The density of 13 crystals that contain silicon is not yet known. One with 4.1 g/cm³, within 0.3 g/cm³, is wanted. They are calculated one at a time with PBEsol in GPAW 26.7.0. Known beforehand is the mean atomic mass of every candidate:

```
candidate          mean atomic mass (u)
ZrSi3O8 (Cmmm)                    25.29
Ca4SiGe (P4/mmm)                  43.50
CdSiP2 (I-42d)                    50.61
CdPdSi (Fmmm)                     82.30
Ti2SiGe (P2_1/c)                  49.11
Si3Pb (R3m)                       72.86
Ta3Si5 (P4/mmm)                   85.41
SiO2 (C2)                         20.03
Si3SnO8 (P3m1)                    27.58
LiSi (Fd-3m)                      17.51
Hf3Rh3SiGe2 (P-6)                113.06
Ti2PtMoSi4 (Pm)                   62.39
NbWSi2Ge2 (C2/m)                  79.70
```

Earlier results on crystals that contain silicon give a trend. Where the mean atomic mass is higher, the density is mostly higher. The choice of candidate follows it.

The first candidate is Hf3Rh3SiGe2. Its density comes out at 11.8 g/cm³.

The result is above the target, so a crystal with a lower mean atomic mass comes next. This is Ca4SiGe, with 43.50 u. Its result is 2.4 g/cm³.

Joining the last two results with a straight line gives a target mean atomic mass of about 56.08 u. Next is CdSiP2, the closest left at 50.61 u. It gives 4.0 g/cm³.

This is the crystal that was sought. The search ends.